Using r2SCAN in GPAW, we search for the pressure that gives Cs4Ge3S3 (Fmm2) a lattice parameter c of 15.27 Å, within 0.03 Å. Only the settings 0, 0.5, 1 and 1.5 GPa were available for the calculations.

Starting with 0 GPa, we get 15.88 Å.

The value so far is too high. Since pressure usually shortens the lattice parameters, the next setting should lie on the side that corrects this, so we try 1 GPa, which gives 15.44 Å.

A straight line through the last two runs reaches the target at about 1.39 GPa. The nearest available setting is 1.5 GPa, which gives 15.27 Å.

The result is within the tolerance, so the search is complete after three runs in total.